**Selecting from crystals that contain cadmium by elastic constant C44**

Among 10 crystals that contain cadmium, one with an elastic constant C44 of 11.31 GPa (tolerance 1.00 GPa) is sought. The elastic constant C44 is calculated candidate by candidate using PBEsol in Quantum ESPRESSO.

For reference, the table below lists the volume per atom of every candidate from previous calculations.

<table>
<tr><th>candidate</th><th>volume per atom (Å³)</th></tr>
<tr><td>Cd4SeS3 (P-43m)</td><td>25.64</td></tr>
<tr><td>Na2CdPb (F-43m)</td><td>24.64</td></tr>
<tr><td>CsCdH3 (cubic perovskite)</td><td>15.17</td></tr>
<tr><td>Cd4Se3S (P3m1)</td><td>27.37</td></tr>
<tr><td>ZnCdHgS3 (P3m1)</td><td>23.06</td></tr>
<tr><td>Mg2ZnCdO4 (P4/mmm)</td><td>10.65</td></tr>
<tr><td>Cd3SnSe4 (P4/mmm)</td><td>23.21</td></tr>
<tr><td>AlCdSbSe (R3m)</td><td>28.44</td></tr>
<tr><td>CdPb2S3 (P-3m1)</td><td>23.47</td></tr>
<tr><td>HgCdTe2 (P3m1)</td><td>34.60</td></tr>
</table>

In earlier results for crystals that contain cadmium, those with a larger volume per atom have mostly had a lower elastic constant C44. This trend, which holds for crystals that contain cadmium, is used to guide the choice.

1. The search starts with AlCdSbSe, which gives 19.13 GPa.
2. The result exceeds the target, so a crystal with a larger volume per atom is needed. HgCdTe2, with 34.60 Å³, gives 11.03 GPa.

This is the crystal that matches 11.31 GPa, so the search finishes here.